Suppose we need a crystal with a work function of 6.10 eV, within 0.07 eV, and we have 13 sheets that contain molybdenum to choose from. The work function is calculated with LDA in SIESTA 5.4.2, one candidate at a time. The mean nearest-neighbour distance of each candidate is already known from earlier calculations, and the table below lists it.

| candidate | form | mean nearest-neighbour distance (Å) |
|---|---|---|
| ReMoS4 | 3 layers | 2.374 |
| VMoS4 | single layer | 2.342 |
| TaMoSe4 | single layer | 2.553 |
| TaMoSe3S | single layer | 2.469 |
| IrMoSe4 | single layer | 2.526 |
| MoTe2 | single layer | 2.716 |
| ReMoTe4 | single layer | 2.690 |
| ReMoSe4 | single layer | 2.512 |
| TaMoS4 | single layer | 2.408 |
| MoSnSe4 | single layer | 2.570 |
| NbMoS4 | 2 layers | 2.406 |
| MoTeSe | 2 layers | 2.594 |
| IrMoO4 | single layer | 2.009 |

A helpful pattern comes from earlier results for sheets that contain molybdenum: when the mean nearest-neighbour distance is larger, the work function is mostly smaller. We use this to decide where to look.

A first calculation for NbMoS4 gives 6.31 eV. To bring the value down toward the target, we pick a crystal with a larger mean nearest-neighbour distance, namely TaMoSe3S with 2.469 Å. It yields 5.82 eV. A linear estimate from the last two results gives a mean nearest-neighbour distance of about 2.433 Å. The closest remaining candidate is TaMoS4, at 2.408 Å. The result is 6.12 eV. With this result we have found the crystal we were after, and no further calculations are needed. In total, the search for 6.10 eV took three runs.